This section searches 13 films with (100) faces for an electron affinity of 2.5 eV ± 0.1 eV. Calculations use LDA in SIESTA, one candidate at a time. Structure relaxation was carried out with PBE prior to the calculations reported here.

For each candidate, the band gap from earlier calculations is listed below.

```
candidate        crystal structure    film  band gap (eV)
AlGa2Sb3(100)                 Imm2   8.8 Å            0.7
SnO2(100)                 P4_2/nmc   7.2 Å            0.3
AlIn2Sb3(100)                I-4m2   6.9 Å            0.2
YClO(100)                   P4/nmm   3.9 Å            5.0
Mg3ZnO4(100)                I4/mmm   8.5 Å            2.5
In2O3(100)                    C2/m  12.9 Å            0.7
CaZrO3(100)                   Pnma   8.7 Å            3.7
Al2Ga3As5(100)                Imm2   8.1 Å            1.1
AlIn2SbAs2(100)               Imm2   8.7 Å            0.9
AlGaO3(100)                   C2/m   5.9 Å            2.8
Al2GaInN4(100)                 I-4  11.5 Å            0.4
Al5AsP4(100)                   I-4  13.2 Å            0.4
YSc4N5(100)                   C2/m  18.8 Å            0.2
```

In earlier results for films with (100) faces, band gap and electron affinity mostly move in opposite directions: a larger band gap means a smaller electron affinity. This informs which candidate is tried. First calculated: AlIn2SbAs2(100), with an electron affinity of 4.1 eV. Since the value is above the target, AlGaO3(100) is chosen for its larger band gap (2.8 eV). Result: 4.4 eV. AlGaO3(100) does not follow the rule of thumb: its result lies further from the target. Band gap alone does not determine the outcome. Since the value is above the target, YClO(100) is chosen for its larger band gap (5.0 eV). Result: 2.3 eV. The result falls short of the target. The next choice, CaZrO3(100), has a smaller band gap of 3.7 eV and gives 2.5 eV. This crystal is the one that was looked for.